We want the transverse strain of Ta2Nb2SiC3 (R3m) at -0.43 %, within 0.05 %. Calculations with MACE-MPA-0 in MACE 0.3.16 tell us which strain along [0001] under uniaxial stress achieves this. We treat the settings as a discrete list: -1.5, -0.75, +0.75 and +1.5 %. A run at any value outside this list is not possible.

We begin at +0.75 %, which gives -0.22 %. So far the result is too high. We know that a crystal that is stretched in one direction usually shrinks across it. This points us to +1.5 %, and the run there gives -0.44 %. We are now within the tolerance, so no further run is needed. The search takes two runs in total. Exactly -0.43 % corresponds, by interpolation between the runs, to about +1.466 %.